### Setting the density of states near the Fermi level of Cu2Sb2Se5 (single layer) by biaxial strain in its plane

The aim is the biaxial strain in its plane at which the density of states near the Fermi level of Cu2Sb2Se5 (single layer) comes to 0.695 states/eV per atom, within 0.005 states/eV per atom. The runs use vdW-DF-cx in SIESTA. Structures come from a prior relaxation with PBE. The accessible settings are limited to -2, -1, 0, +1 and +2 %.

Starting at 0 %, the value is 0.643 states/eV per atom. Below the target, and with one run the way to go is unclear. The run at −2 % gives 0.601 states/eV per atom. A straight line through the last two runs reaches the target at about +2.5 %. The nearest available setting, +2 %, gives 0.695 states/eV per atom. The result lies close enough to 0.695 states/eV per atom, within the tolerance, and the search is complete.

Each run mentioned above appears in the table below, earliest first.

| strain (%) | DOS within 0.2 eV of the Fermi level (states/eV per atom) |
|---|---|
| 0 | 0.643 |
| −2 | 0.601 |
| 2 | 0.695 |